The search ran over 10 crystals of four elements, looking for a maximum zone-centre phonon frequency without LO shift of 874.55 cm⁻¹ within 30.00 cm⁻¹. Candidates were calculated one after another with PBEsol in VASP 6.6.1.

The table below gave the volume per atom for every candidate, taken from earlier calculations.

```
candidate,structure,volume per atom (Å³)
SnPbSbCl,R3m,29.676
CsNaPb2Br6,P4/mmm,40.245
Y2ScAlO6,P4/mmm,11.280
CaHfMoO6,P312,13.167
K2AgSbCl6,Fm-3m,28.710
LiIn2AgSe4,I-4,26.564
Al2NiAgRu,I4mm,13.425
Na2TaNbO6,Amm2,16.612
Al2GaSb2As,I-4m2,26.844
MgCdTeSe,P3m1,30.515
```

We relied on a trend from earlier results for crystals of four elements: a larger volume per atom mostly came with a lower maximum zone-centre phonon frequency without LO shift.

The first candidate was CsNaPb2Br6, and its maximum zone-centre phonon frequency without LO shift came out as 163.24 cm⁻¹.

It was too low, so we went for a crystal with a smaller volume per atom. That was Na2TaNbO6, at 16.612 Å³, and it came out at 892.42 cm⁻¹.

That matched the target of 874.55 cm⁻¹, and the search ended after two runs.